Which of 12 crystals of space group I2_12_12_1 has a band gap of 5.08 eV within 0.07 eV? To answer this, candidates were calculated one after another using PBEsol as implemented in VASP. Earlier calculations provide the mean nearest-neighbour distance for every candidate. These values are collected in the following table.

| candidate | mean nearest-neighbour distance (Å) |
|---|---|
| MgSiSbAs | 2.50 |
| SiSn | 2.50 |
| SbNO | 1.95 |
| AlCuTeS | 2.37 |
| MgSnBiP | 2.63 |
| PNO | 1.58 |
| LaTiNO2 | 2.07 |
| BeSiCO | 1.77 |
| MgCdSeS | 2.50 |
| AlGaBiAs | 2.54 |
| AlBSbP | 2.19 |
| SiGe | 2.38 |

The choice of the next candidate draws on earlier results for crystals of space group I2_12_12_1, in which a larger mean nearest-neighbour distance was mostly accompanied by a smaller band gap.

1. The first candidate is MgSiSbAs, for which the band gap comes out at 0.54 eV.
2. As the result falls short of the target, we turned to PNO, whose mean nearest-neighbour distance is smaller (1.58 Å). The calculated value is 5.10 eV.

The search thus ends with this crystal, whose value agrees with the target of 5.08 eV within the tolerance.